At which strain along [111] under uniaxial stress does the density of GaP (zinc blende) come to 4.217 g/cm³? The answer is found by calculations with LDA in CP2K. A deviation of up to 0.005 g/cm³ is accepted. Runs are possible only at the following settings: -2, -1, 0, +1 and +2 %.

A first calculation is made at 0 %. It returns 4.241 g/cm³.

The current value is too high. It is known that stretching a crystal usually lowers its density. The search therefore moves to +1 %, which gives 4.215 g/cm³.

The target of 4.217 g/cm³ is reached within the tolerance. The search stops after two runs.

The exact target of 4.217 g/cm³ corresponds to about +0.92 %, interpolated from the runs.